### Tuning the density of AgPtMo2 (Pmm2) by strain along [001] under uniaxial stress

AgPtMo2 (Pmm2), density. Want 13.42 g/cm³, within 0.01 g/cm³. Will scan strain along [001] under uniaxial stress. PET-OMAD-S calculations in UPET. The available settings are -2, -1, 0, +1 and +2 %. Nothing in between can be run.

First run at 0 %: 13.49 g/cm³. +1 % is next, because stretching a crystal usually lowers its density and the value so far is too high. It gives 13.42 g/cm³. This meets the target of 13.42 g/cm³. Done after two runs.